From a set of 10 crystals of space group Cmmm that contain germanium, a crystal with a maximum zone-centre phonon frequency without LO shift of 194 cm⁻¹, within 20 cm⁻¹, is to be found. For this, PET-MAD-S 1.6 calculations in UPET are carried out on one candidate after another. The volume per atom of each candidate is known from earlier calculations and is listed below.

\begin{tabular}{lr}
\hline
candidate & volume per atom (Å³) \\
\hline
GeSnO4 & 10.68 \\
Si3GeO8 & 8.16 \\
HfGeO4 & 10.91 \\
HfTiGe2 & 17.15 \\
ZrGeO4 & 11.08 \\
TiGeO4 & 9.88 \\
WGeO4 & 10.20 \\
La3Ge7 & 23.36 \\
SiGeO4 & 8.54 \\
WSiGe & 14.20 \\
\hline
\end{tabular}

Earlier results for crystals of space group Cmmm that contain germanium show that those with a larger volume per atom mostly have a lower maximum zone-centre phonon frequency without LO shift. This guides the choice of candidates.

1. The first crystal taken up is GeSnO4, and its maximum zone-centre phonon frequency without LO shift is found to be 803 cm⁻¹.
2. This is above the target, so a crystal with a larger volume per atom is taken next. The choice is La3Ge7, whose volume per atom is 23.36 Å³, and it gives 189 cm⁻¹.

The crystal thus meets the target of 194 cm⁻¹, and the search concludes.